**Selecting from crystals that contain zinc by minimum direct gap**

Task: among 11 crystals that contain zinc, identify one whose minimum direct gap is 3.65 eV to within 0.10 eV. The minimum direct gap is obtained with revPBE calculations in GPAW 26.7.0, one crystal at a time. All structures were first relaxed using PBEsol. For every candidate the mean atomic mass is known in advance:

| candidate | mean atomic mass (u) |
|---|---|
| Zn2TeS (R3m) | 72.60 |
| Ca3ZnF8 (Cmmm) | 28.13 |
| Zn2HgTe3 (I-4m2) | 119.02 |
| ZnTe (zinc blende) | 96.49 |
| Mg3ZnO4 (Cmmm) | 25.29 |
| NaZnP (P4/nmm) | 39.78 |
| Zn2SbAsO7 (C2/m) | 39.95 |
| ZnSe (zinc blende) | 72.18 |
| HfZnO3 (R3c) | 58.37 |
| MgZn2S3 (I-4m2) | 41.87 |
| ZnCd6Te6S (Cm) | 109.82 |

In earlier results for crystals that contain zinc, the mean atomic mass and minimum direct gap mostly move in opposite directions, a higher mean atomic mass going with a smaller minimum direct gap. This shapes the choice.

First, ZnCd6Te6S: 0.79 eV. The value is too low. Moving to a lower mean atomic mass, HfZnO3 (58.37 u) gives 3.71 eV. That is close enough to the target, so this crystal is the answer.